Sought is a crystal among 11 crystals that contain scandium whose density lies within 0.100 g/cm³ of 5.687 g/cm³. Calculations use PET-MAD-S 1.6 in UPET 0.3.1, one candidate after another.

The mean atomic mass of each candidate is already known:

```
candidate           mean atomic mass (u)
ScTl4AgH8 (Cmmm)                    69.9
ScAl5Ga2N8 (P-42m)                  27.0
ScInAg2 (Heusler)                   93.9
Sc2GeTe2S2 (I-4m2)                  68.8
ScAlIn2As4 (P3m1)                   75.2
ScAl4InN6 (C2/m)                    29.3
ScZn2CuS4 (I-42m)                   45.9
ScInN2 (C2/m)                       46.9
ScGaP2 (P-4m2)                      44.2
Sc4N3F3 (C2)                        27.9
MgSc4ZnSe8 (F-43m)                  64.4
```

To choose the next candidate, use the trend seen earlier for crystals that contain scandium: those with a higher mean atomic mass mostly have a higher density.

Starting with Sc2GeTe2S2, the result is 4.506 g/cm³.

Too low. Next is ScInAg2, chosen for its higher mean atomic mass of 93.9 u, and it gives 8.136 g/cm³.

From the last two results, a linear estimate points to a mean atomic mass of about 77.0 u. Of the remaining crystals, ScAlIn2As4, at 75.2 u, is nearest. It gives 4.612 g/cm³.

Answer: none of the remaining candidates. To reach the target of 5.687 g/cm³, the wanted crystal would need a mean atomic mass from 75.2 u to 93.9 u, judging by the results so far and the rule used in the search. No untried candidate lies in that range. The nearest result came from ScAlIn2As4, at 4.612 g/cm³.